Goal: find among 10 crystals of space group R3m that contain sulfur a crystal whose volume per atom is 22.340 Å³, within 0.300 Å³. Each candidate was calculated separately with PET-OMat-S+D3(BJ) in UPET. Each candidate's mean atomic mass was available before the search:

| candidate | mean atomic mass (u) |
|---|---|
| In4Se3S | 91.03 |
| MgZn2S3 | 41.87 |
| MoS2 | 53.36 |
| Zn5TeSe2S2 | 67.66 |
| Cd5TeSe2S2 | 91.17 |
| BiSbSe2S | 104.15 |
| Zn7Se3S4 | 58.77 |
| Cd4Te2SeS | 101.98 |
| HfSeS | 96.51 |
| Hg5TeSe2S2 | 135.26 |

Among crystals of space group R3m that contain sulfur, a higher mean atomic mass had mostly gone with a larger volume per atom in earlier results, and we chose candidates accordingly.

The first candidate was Hg5TeSe2S2, and its volume per atom came out as 29.124 Å³. Since the result was too high, we chose In4Se3S, with a lower mean atomic mass (91.03 u). Its result was 28.483 Å³. Too high. The next candidate, Zn7Se3S4, had a lower mean atomic mass of 58.77 u and came out at 20.792 Å³. Joining the last two results by a straight line gave a mean atomic mass of about 65.26 u. We took Zn5TeSe2S2, the nearest remaining candidate at 67.66 u, and got 22.418 Å³. This was the crystal we were looking for, so the search ended after four runs.